Finding the biaxial strain in the (010) plane at which Mn3Cd2O8 (C2/m) reaches the wanted density

The question here is at which biaxial strain in the (010) plane the density of Mn3Cd2O8 (C2/m) reaches 6.154 g/cm³, within 0.020 g/cm³. I answered it with LDA calculations in GPAW 26.7.0. Keep in mind that we can run it at -3, -1.5, 0, +1.5 and +3 %, and at no other setting.

At +1.5 %, the first calculation gave 6.052 g/cm³. Up to now the value is too low. It is known that stretching a crystal usually lowers its density. Following that, the search moves on to 0 %, where the result is 6.165 g/cm³. This result is close enough to 6.154 g/cm³, so no further runs are needed. The search took two runs in total. An interpolation between the runs suggests that exactly 6.154 g/cm³ would be reached near +0.15 %.